At which pressure does the volume per atom of CdSe (wurtzite) reach 25.472 Å³, within 0.080 Å³? Calculations with LDA in GPAW answer this. A run can be set up at 0, 1, 2 and 4 GPa, but not at any other setting.

A first run at 0 GPa gives 27.022 Å³. The current result is too high, and pressure lowers the volume per atom. The search therefore continues with 2 GPa, which gives 26.184 Å³. Drawing a straight line through the last two results puts the target near 3.7 GPa. The next run is at 4 GPa, the nearest setting available, and gives 25.463 Å³. That meets the target within the tolerance, so the search finishes with three runs.